Screening of crystals that contain titanium for mean nearest-neighbour distance

Among 12 crystals that contain titanium, a crystal is sought whose mean nearest-neighbour distance equals 2.1654 Å, within 0.0300 Å. Each candidate is calculated in turn with optB88-vdW in CP2K. Listed below is the mean atomic mass of each candidate, known before the search.

```json
[
  {"candidate": "TiSiGe (Fdd2)", "mean atomic mass (u)": 49.53},
  {"candidate": "TiNbTe2Se2 (Pm)", "mean atomic mass (u)": 92.32},
  {"candidate": "TiPtSiGe (Pm)", "mean atomic mass (u)": 85.92},
  {"candidate": "Ti3GeO8 (C222)", "mean atomic mass (u)": 28.69},
  {"candidate": "ZrTiO4 (P2_12_12)", "mean atomic mass (u)": 33.85},
  {"candidate": "TiSe2 (CdI2 type)", "mean atomic mass (u)": 68.60},
  {"candidate": "HfTiWSi6 (P2)", "mean atomic mass (u)": 64.30},
  {"candidate": "Hf2Ti2BrN4Cl3 (Pm)", "mean atomic mass (u)": 57.92},
  {"candidate": "Ti2WMoCN (Imm2)", "mean atomic mass (u)": 66.92},
  {"candidate": "BaSrTi2O6 (Fm-3m)", "mean atomic mass (u)": 41.67},
  {"candidate": "TiPd (CsCl type)", "mean atomic mass (u)": 77.14},
  {"candidate": "Ti3AlSi2 (P6_3/mmc)", "mean atomic mass (u)": 37.79}
]
```

For crystals that contain titanium, earlier results indicate that the mean nearest-neighbour distance is mostly larger where the mean atomic mass is higher. This trend guides the choice. Calculation begins with TiSe2, which gives 2.5712 Å. The value is above the target. Moving to a lower mean atomic mass, the search turns to BaSrTi2O6 (41.67 u), which gives 2.1571 Å. In total two runs were needed to find the crystal that was looked for.